### Finding a crystal with a set minimum optical phonon frequency among crystals that contain aluminium

Among 10 crystals that contain aluminium, we look for one with a minimum optical phonon frequency of 182.4 cm⁻¹, within 6.0 cm⁻¹. The minimum optical phonon frequency is calculated with PBEsol in VASP for one candidate after another.

The volume per atom of each candidate is known from earlier calculations and is listed below.

```
candidate  structure  volume per atom (Å³)
AlAgTe2        I-42d                29.904
Nb2AlN      P6_3/mmc                13.723
TaAl5CuMo     P4/mmm                14.915
AlCu2Ru      Heusler                12.556
Al3Cu2Ru      P4/mmm                13.043
Al2Mo3        P4/mbm                15.006
InAlSb2       Pmn2_1                31.783
Al3Sn         I4/mmm                19.053
Al2InAs2P       P3m1                23.676
VAlO4           Cmcm                10.799
```

To choose the next candidate, we use a trend seen in earlier results for crystals that contain aluminium: where the volume per atom is larger, the minimum optical phonon frequency is mostly lower.

First we calculate InAlSb2 and find 28.2 cm⁻¹. The value lies below the target. Moving to a smaller volume per atom, we calculate VAlO4, whose volume per atom is 10.799 Å³, and get 180.2 cm⁻¹. That is close enough to the target of 182.4 cm⁻¹, so this crystal is our answer.